We look for the share of Al replaced by Sc that brings the mean nearest-neighbour distance of AlN (wurtzite) to 1.92 Å (tolerance 0.01 Å), calculating with PBEsol in VASP. The choice is limited to 0, 33.3, 50, 83.3 and 100 %. Settings in between can't be run.

Run one is at 50 % and yields 1.94 Å. That is too high. One run alone does not tell which way to go, so the next is at 100 %. It gives 2.13 Å. The direction was wrong. A run on the other side, at 0 %, gives 1.89 Å. With 0 % and 50 % on opposite sides of the target, the next run is at 33.3 %, which gives 1.92 Å. That is within the tolerance, so the search stops here.

Below is a summary of the runs, in the sequence they were carried out.

```
share replaced (%)	mean nearest-neighbour distance (Å)
50	1.94
100	2.13
0	1.89
33.3	1.92
```